At which pressure does the lattice parameter a of CsPbI2Cl (Pmmm) come to 4.6287 Å, within 0.0300 Å? This question is addressed by PBE calculations performed with VASP. The settings considered here are limited to 0, 1, 2, 3 and 4 GPa.

An initial run at 4 GPa yields 4.2598 Å. The result to date is too low. It is established that pressure usually shortens the lattice parameters, so the search continues with 2 GPa, for which a value of 4.4471 Å is obtained. A linear estimate from the two latest runs gives approximately 0.1 GPa. Running at the nearest available setting, 0 GPa, yields 4.7052 Å. A linear estimate based on the last two runs places the target near 0.6 GPa. The closest setting available is 1 GPa, which yields 4.5635 Å. The target of 4.6287 Å is bracketed by the neighbouring settings 0 GPa and 1 GPa, but both results lie outside the tolerance. The best available setting is 1 GPa, which gives 4.5635 Å, and a straight-line interpolation puts the target at approximately 0.5 GPa.